Which of these 11 crystals of space group R-3m reaches an elastic constant C12 of 46 GPa within 5 GPa? Running them in turn with SevenNet-l3i5 in SevenNet. Mean nearest-neighbour distance of the candidates, from earlier calculations:

```
candidate    mean nearest-neighbour distance (Å)
BaPbF4                                     2.618
VMnN2                                      2.055
CoIrSi2Ge2                                 2.370
Al4NiRu                                    2.453
BaPd4O8                                    2.116
CoNiCu4                                    2.353
Lu4Zn2CuIr                                 2.939
Mn2Ni4HgGe                                 2.479
AlAgTe2                                    2.897
Zr2Hf2TiO10                                2.153
ZnPbTe2                                    3.014
```

Earlier results on crystals of space group R-3m: as the mean nearest-neighbour distance rises, the elastic constant C12 mostly falls. A larger mean nearest-neighbour distance usually means a lower elastic constant C12. This guides which candidate to try.

Began with BaPd4O8, which gives 71 GPa.

Over target, so larger mean nearest-neighbour distance next. Candidate CoNiCu4, mean nearest-neighbour distance 2.353 Å. Result: 110 GPa.

Result for CoNiCu4 went the wrong way. Mean nearest-neighbour distance alone does not decide it. Continuing. Over target, so larger mean nearest-neighbour distance next. Candidate BaPbF4, mean nearest-neighbour distance 2.618 Å. Result: 48 GPa.

This is the crystal we were looking for. The search ends.